Among 12 crystals of two elements, the aim was to find one with a density of 18.65 g/cm³, within 0.60 g/cm³. Each candidate was calculated separately with PBEsol in SIESTA.

The following table lists the candidates with their mean atomic mass, which did not need to be calculated.

| candidate | structure | mean atomic mass (u) |
|---|---|---|
| PtSn4 | Ccce | 134 |
| ZnO | rock salt | 41 |
| Ca2N | R-3m | 31 |
| AlAg | Fd-3m | 67 |
| SiGe3 | R3m | 61 |
| FeNi | R-3m | 57 |
| Si3Sn5 | P-43m | 85 |
| ZnTe | wurtzite | 96 |
| LiI | zinc blende | 67 |
| AuPt | P4/mmm | 196 |
| NaSb | Fd-3m | 72 |
| AlAs | zinc blende | 51 |

For crystals of two elements, earlier results had shown that a higher mean atomic mass mostly went with a higher density. The next candidate was chosen with this in mind. For the first candidate, Ca2N, the density was 2.27 g/cm³. To bring the value up, a candidate with a higher mean atomic mass was needed. The choice was AuPt, at 196 u, and its result was 20.29 g/cm³. Because the result was too high, the search turned to a lower mean atomic mass. ZnTe, with a mean atomic mass of 96 u, gave 5.55 g/cm³. Because the result was too low, the search turned to a higher mean atomic mass. PtSn4, with a mean atomic mass of 134 u, gave 9.33 g/cm³. After four runs, the search ended without a match. Based on the results so far and the rule that guided the search, the wanted crystal should have had a mean atomic mass between 134 u and 196 u, but none of the untried candidates fell in that range. The closest result was that of AuPt, at 20.29 g/cm³.